The aim is to find the biaxial strain in the (100) plane at which the density of ZrTi3O8 (Cm) reaches 4.00 g/cm³, within 0.01 g/cm³. This is determined by calculations with PBE in VASP. Calculations can be carried out only at the following settings: -3, -2, -1 and 0 %.

The first run, at -2 %, gives 3.96 g/cm³.

At this stage the result was too low. It is known that stretching a crystal usually lowers its density. Accordingly, the search moved to -3 %, where the calculated value was 4.00 g/cm³. This result lies within the tolerance, and the search ended.